### Locating a target mean nearest-neighbour distance for AlIn3As4 (R3m) by scanning the share of Al replaced by Ga

This work finds, by MACE-MPA-0 calculations with MACE, the share of Al replaced by Ga for which the mean nearest-neighbour distance of AlIn3As4 (R3m) equals 2.6033 Å to within 0.0007 Å. Within this study, simulations are restricted to 0, 33.3, 66.7 and 100 %.

At 33.3 %, the initial calculation yields 2.5990 Å.

This is too low, and one run does not indicate the direction, so a second run at 0 % follows. It gives 2.5966 Å.

The linear estimate from the last two runs is about 93 %. At 100 %, nearest to it, the result is 2.6110 Å.

The target lies between the results at 33.3 % and 100 %, so 66.7 % is next. It gives 2.6030 Å.

Since this matches the target of 2.6033 Å within the tolerance, no further runs are needed.